Worked exercise: using PET-OMAD-S in UPET, determine the pressure for which the elastic constant C12 of MgSiO3 (R-3) equals 150.82 GPa to within 2.00 GPa. We are restricted to the settings 0, 3, 6, 9 and 12 GPa, since runs are possible at these and at no others.

The opening run is made at 9 GPa, and it returns 171.76 GPa. The value is above the target. One run alone does not show the direction to move in, so we try 12 GPa next and obtain 181.61 GPa. The straight line through the last pair of points crosses the target at about 2.6 GPa, so the next run is at 3 GPa, the nearest setting. It yields 151.82 GPa. We are within the tolerance, so the search is complete.